Using PBE in VASP 6.6.1, we look for the pressure that gives Sc (hcp) a volume per atom of 23.2 Å³, within 0.1 Å³. Only a discrete set of settings can be examined here, namely 0, 1.5, 3 and 4.5 GPa.

Starting at 1.5 GPa, we find 24.0 Å³. It helps here to recall that pressure lowers the volume per atom. The value obtained so far is too high, so the next run uses 4.5 GPa, on the side this indicates, and yields 22.9 Å³. A straight line through the last two runs reaches the target at about 3.7 GPa. The nearest setting available is 3 GPa, which gives 23.4 Å³. Here the search finds no suitable setting. The target of 23.2 Å³ falls between the results for 3 GPa and 4.5 GPa, yet both miss it by more than the tolerance. The best available choice is 3 GPa, with 23.4 Å³. Linear interpolation between the two results suggests the target would be met at about 3.6 GPa.